To find a crystal among 11 crystals that contain hafnium with a transverse speed of sound of 2.288 km/s (within 0.060 km/s), I calculated candidates one at a time using SevenNet-0 in SevenNet.

The table below lists the volume per atom of each candidate, as known from earlier calculations.

| candidate | volume per atom (Å³) |
|---|---|
| ZrHf3WMoN6 (R3) | 11.23 |
| Hf6SiSnO16 (C2/m) | 12.11 |
| Zr3HfO8 (P2) | 12.82 |
| ZrHf2CN (R3m) | 14.98 |
| Sr2ZrHfO6 (C2/m) | 14.15 |
| HfRuPb2O6 (C2/m) | 13.36 |
| HfZn3Ga3 (R-3m) | 18.34 |
| Hf3Nb3CrN7 (Cm) | 11.16 |
| Zr2HfN3 (P2/m) | 12.10 |
| HfSi2GeO8 (Immm) | 9.66 |
| Hf2TiC3 (I4/mmm) | 11.88 |

The choice is guided by a trend seen in earlier results for crystals that contain hafnium: a larger volume per atom mostly goes with a lower transverse speed of sound. Starting with HfSi2GeO8, the result is 4.482 km/s. That is too high, so a crystal with a larger volume per atom comes next: HfZn3Ga3, whose volume per atom is 18.34 Å³. It gives 1.964 km/s. Since the result is below the target, I picked ZrHf2CN, with a smaller volume per atom of 14.98 Å³, and got 2.299 km/s. Close enough: this is the crystal that was wanted.